## Which pressure brings Sr2TiSnO6 (P4/mmm) to the wanted band gap?

The task is to find the pressure that brings the band gap of Sr2TiSnO6 (P4/mmm) to 3.458 eV, within 0.010 eV. Calculations with rSCAN in VASP 6.6.1 answer it. Before these calculations, PBEsol relaxes all crystal structures. At present the workflow accepts just the settings 0, 3, 6 and 9 GPa.

The first run, at 0 GPa, gives 3.282 eV.

At the outermost setting the first run gives a value that is too low. The remaining candidates all lie on one side, and the next run, with 6 GPa, gives 3.424 eV.

Still short of the target, we push further to 9 GPa, which gives 3.483 eV.

Neither 6 GPa nor 9 GPa reaches the tolerance, although 3.458 eV lies between their results. The search therefore stops with 9 GPa as the nearest setting, giving 3.483 eV, and estimates by a straight line that the target falls at about 7.7 GPa.